Calculations with HSE06@PBE in GPAW 26.7.0 are used to find out at which biaxial strain in the (11-20) plane the band gap of AlInO3 (R3m) equals 3.943 eV, to within 0.004 eV. Before these calculations, the structures had been relaxed with a different method, PBEsol. Calculations are possible at -3, -2, -1 and 0 %. Settings in between these values are not covered.

The starting point is -3 %, and the result there is 3.958 eV. Because the first run was made at an extreme setting and came out too high, every remaining choice lies on one side of it. The workflow therefore moves to -1 %, and this run returns 3.920 eV.

A straight line through the last two runs reaches the target at about -2.2 %. The nearest available setting is -2 %, which gives 3.945 eV. This value matches 3.943 eV within the tolerance, which ends the search.

The table below lists every run described above, in the order in which it was made.

| strain (%) | band gap (eV) |
|---|---|
| -3 | 3.958 |
| -1 | 3.920 |
| -2 | 3.945 |